To find where the mean nearest-neighbour distance of TiTa2NbC4 (Cm) equals 2.222 Å within 0.004 Å, we vary the biaxial strain in the (010) plane and calculate each setting with PBE in SIESTA 5.4.2. We compute this quantity only at -3, -1.5, 0, +1.5 and +3 %.

A first calculation at -1.5 % gives 2.174 Å. So far the value is too low. The known trend that stretching a crystal usually moves its atoms apart points toward +1.5 %, and the run there produces 2.222 Å. With this value inside the tolerance around the target of 2.222 Å, the search concludes.